The aim is to find the share of Sb replaced by As at which the Debye temperature of GaAlSb2 (Cm) equals 285 K, within a tolerance of 5 K. The calculations use PET-OMAD-S in UPET 0.3.1. The set of settings at which calculations were possible is limited to 0, 25, 50, 75 and 100 %.

At 25 %, the initial run yields 271 K. This value is too low. Since a single run does not indicate in which direction to proceed, a second calculation is made at 0 %, which yields 256 K. A straight line through the last two results reaches the target at about 48 %. The nearest available setting is 50 %, which gives 294 K. Between the adjacent settings 25 % and 50 % the result passes the target of 285 K, but neither lies within the tolerance. The nearest result is that of 50 %, namely 294 K. By linear interpolation, the target would be reached at about 40 %.